# Determination of the pressure at which CdTe (wurtzite) attains a prescribed density

The aim is to find the pressure that brings the density of CdTe (wurtzite) to 5.57 g/cm³, within 0.01 g/cm³. This is done by a sequence of calculations with PET-OMat-S in UPET. The settings open to calculation are restricted to 0, 0.5, 1, 1.5 and 2 GPa.

A value of 5.48 g/cm³ results from the first run, at 0 GPa. The value obtained so far is too low. Since pressure raises the density, the next run is made at 0.5 GPa, which gives 5.56 g/cm³. This is within the tolerance, and the search ends.